## Using the pressure to bring the volume per atom of BeS (wurtzite) to a wanted value

Using Quantum ESPRESSO and PBE, we search for the pressure at which BeS (wurtzite) reaches a volume per atom of 13.33 Å³ within 0.10 Å³. Calculations are available only at the following settings: 0, 5, 10 and 20 GPa.

Starting at 0 GPa, the calculation yields 14.51 Å³.
The value so far is too high. Because pressure lowers the volume per atom, the next setting should lie on the side this indicates, so we try 5 GPa. It gives 13.82 Å³.
The linear estimate from the last two runs is about 8.6 GPa. Taking the nearest setting, 10 GPa, we find 13.26 Å³.
This is within the tolerance, so the search ends.